Which of the 9 crystals of space group I-4 has a Debye temperature of 185 K? A result within 10 K is accepted, and the Debye temperature is obtained for each candidate separately from PET-OMAD-S calculations in UPET.

The following table gives the known mean atomic mass of every candidate.

```
candidate   mean atomic mass (u)
Li2AlBS4                      22
BaW2PbO8                      70
ZnCuAgSiS4                    49
ZrHfGe2O8                     45
AlGaAg2S4                     55
Si9Sn                         37
AlGaAg2Te4                   103
AlGaAg2Se4                    79
ZnGa2S4                       48
```

For crystals of space group I-4, earlier results indicate that the Debye temperature is mostly lower where the mean atomic mass is higher. This trend is used in choosing the next candidate.

The first candidate chosen is ZnGa2S4. Its Debye temperature is calculated as 340 K.

The value lies above the target. A candidate with a higher mean atomic mass is therefore needed, and AlGaAg2Se4, with 79 u, is calculated, giving 187 K.

The crystal sought has thus been found, after two runs.